Search over biaxial strain in the (001) plane for the density of CoNiPdRu (Pmmm)

CoNiPdRu (Pmmm): the biaxial strain in the (001) plane that gives a density of 10.659 g/cm³ within 0.030 g/cm³ is sought. Each run uses PET-OMat-S in UPET 0.3.1. Only -3, -1.5, 0, +1.5 and +3 % are open for calculation.

Run 1: +1.5 %, result 10.371 g/cm³. Current result: too low. Because stretching a crystal usually lowers its density, 0 % is the setting to try next. The run gives 10.517 g/cm³. Drawing a line through the last two results gives about −1.5 %. At −1.5 % the result is 10.672 g/cm³. The target is met within tolerance after three runs. No further runs.